## Finding a crystal with a wanted electron affinity among films with (11-20) faces

Using LDA in VASP, I calculated the electron affinity for one candidate at a time, to find which of 11 films with (11-20) faces reaches 3.886 eV within 0.060 eV. For the structures themselves, I relied on an earlier relaxation with PBEsol.

The table below lists the band gap of each candidate, as known from earlier calculations.

| candidate | crystal structure | film | band gap (eV) |
|---|---|---|---|
| CdHgTeSe(11-20) | P3m1 | 4.5 Å | 1.69 |
| Al2CS(11-20) | R3m | 6.9 Å | 1.07 |
| Ca2SbCl(11-20) | P3m1 | 11.4 Å | 1.10 |
| Ge3TeSeS(11-20) | P3m1 | 9.9 Å | 0.54 |
| LiBiO3(11-20) | R-3c | 5.4 Å | 0.50 |
| Ga5In3Bi2N10(11-20) | – | 8 Å, Bi at the surface | 1.43 |
| Mg2AsI(11-20) | P3m1 | 8.2 Å | 1.13 |
| Si(11-20) | P6_3/mmc | 3.8 Å, H-capped | 2.92 |
| InBP2(11-20) | R3m | 3.6 Å | 1.14 |
| GaAlN2(11-20) | P3m1 | 7.9 Å | 2.12 |
| NaScO2(11-20) | R-3m | 9.4 Å | 3.13 |

In earlier results for films with (11-20) faces, the band gaps and electron affinities mostly move in opposite directions, a larger band gap going with a smaller electron affinity. I used this when choosing among the candidates. I began with CdHgTeSe(11-20), whose electron affinity came out as 4.007 eV. This value is too high. A larger band gap was called for, so I chose GaAlN2(11-20), at 2.12 eV, which gave 3.885 eV. The search can stop here, as this crystal matches the target value, 3.886 eV.